We have been determining, by calculation with PBEsol in the unnamed plane-wave code, which strain along [110] under uniaxial stress gives Al3InSe4 (Pm-3m) a volume per atom of 21.04 Å³ to within 0.01 Å³. The calculations could only be carried out at -0.8, 0, +0.8 and +1.6 %, so the answer has to be read from these settings.

Our starting point was 0 %, where the calculation gave 21.08 Å³.

The value obtained so far was too high, and since stretching a crystal usually gives it more volume, the search moved to −0.8 %, which gave 21.04 Å³. Since this is within the tolerance, the search was complete.